# Searching over the strain along [001] under uniaxial stress for a target band gap in SiGeO4 (Cmmm)

For SiGeO4 (Cmmm), which strain along [001] under uniaxial stress gives a band gap of 2.373 eV, to within 0.020 eV? Calculations with RPBE, run in GPAW 26.7.0, will tell us. Structural relaxation was done beforehand, with PBE. The runs are restricted to -1.5, 0, +1.5 and +3 %, and no other settings can be used.

At 0 %, the first calculation gives 2.523 eV. This lies above the target, and one point alone does not tell us which way to move. At +3 % we obtain 2.206 eV. From a straight line through the two most recent points, the target lies near +1.4 %. At +1.5 %, the nearest available setting, the result is 2.361 eV. As this falls within the tolerance, we stop the search, having made three runs in total.